The aim is to find the biaxial strain in the (100) plane at which GaIn2Se2S (Cm) has a density of 4.97 g/cm³, to within 0.01 g/cm³. The runs use PBE+D3(BJ) in GPAW 26.7.0. We can only run the calculations at 0, +0.8, +1.6 and +2.4 %.

The search opens with a run at 0 %, which gives 5.08 g/cm³. The value so far is too high. Since stretching a crystal usually lowers its density, we move to +1.6 %, which gives 4.97 g/cm³. The result matches the target within the tolerance, so we stop here.